## The surface energy of CoPt (R-3m) as a function of thickness of a film with (11-20) faces: locating the target

This part of the work searches over thickness of a film with (11-20) faces for CoPt (R-3m) until its surface energy matches 2.144 J/m² to within 0.010 J/m², using SevenNet-0 calculations in SevenNet. Only 5.3, 6.7, 8 and 9.3 Å are open to us as settings for the runs.

We started at 5.3 Å and got 2.281 J/m². A value that is too high from the very end of the range narrows things down to one side. Our next run therefore used 8 Å, and it returned 2.016 J/m². The target lies between the results at 5.3 Å and 8 Å, so we went to 6.7 Å, in between. It gives 2.147 J/m². That result falls inside the tolerance, which completes the search.

Here are all the runs so far, in the order they were made.

```json
[
  {"thickness (Å)": 5.3, "surface energy (J/m²)": 2.281},
  {"thickness (Å)": 8, "surface energy (J/m²)": 2.016},
  {"thickness (Å)": 6.7, "surface energy (J/m²)": 2.147}
]
```